Which of the films that contain vanadium reaches the wanted minimum direct gap?

This page follows a search among 9 films that contain vanadium for a minimum direct gap of 2.5 eV, within 0.1 eV. Each candidate gets its own PBEsol calculation in GPAW.

Earlier calculations give the mean nearest-neighbour distance for every candidate, as the following table shows.

```
candidate,crystal structure,film,mean nearest-neighbour distance (Å)
TaVO5(010),P2_1/m,9.3 Å,1.788
NbVBi2O8(100),I-4m2,11.1 Å,1.863
YVO4(110),I4_1/amd,7.5 Å,1.801
MgV2O6(110),C2/m,6.5 Å,1.711
VNiTe4(010),P2_1/m,3.6 Å,2.469
VGaC2(11-20),R3m,8.2 Å,1.881
VZn2BAs4(100),I-4,5.3 Å,2.243
NbVO5(010),Cm,5.6 Å,1.732
LaVN2F2(110),Imma,8.0 Å,1.872
```

The choice of candidates follows earlier results for films that contain vanadium, in which those with a larger mean nearest-neighbour distance mostly show a smaller minimum direct gap. First comes VGaC2(11-20), with a result of 0.7 eV. This is too low, so we move to a crystal with a smaller mean nearest-neighbour distance: MgV2O6(110), with 1.711 Å. It gives 2.5 eV. This is the crystal we look for, and no further candidates are needed.